At which strain along [001] under uniaxial stress does the minimum optical phonon frequency of SiO2 (rutile) reach 230.83 cm⁻¹, give or take 1.00 cm⁻¹? Calculations with PET-MAD-S 1.6 in UPET can answer that. Runs are possible at 0, +1.5, +3 and +4.5 %, and at no other settings.

The search opens at +3 %, with a result of 247.64 cm⁻¹. That is too high, and a single run does not show which way to go, so the next run is at +1.5 %. It gives 240.14 cm⁻¹.

Drawing a straight line through the last two results puts the target near −0.4 %. We take 0 %, the closest setting on offer, and get 230.87 cm⁻¹. This is close enough to the target of 230.83 cm⁻¹, and the search stops.